In this example, runs with PBE in VASP 6.6.1 are made at different settings of shear strain between [100] and [001] until the band gap of K3Ta2NbO9 (P4/mmm) lies within 0.004 eV of 1.534 eV. Structural relaxation preceded the calculations and was done with PBEsol. Only the settings 0, +2.25, +4.5 and +6.75 % can be computed.

A first calculation at +6.75 % gives 1.487 eV. Since the first run sat at the end of the available range and fell short of the target, the remaining candidates all lie on one side. +2.25 % is taken next and yields 1.561 eV. A straight line through the last two points puts the target near +3.9 %. We run at +4.5 %, the nearest available setting, and obtain 1.534 eV. This meets the target of 1.534 eV within the tolerance. The search is complete.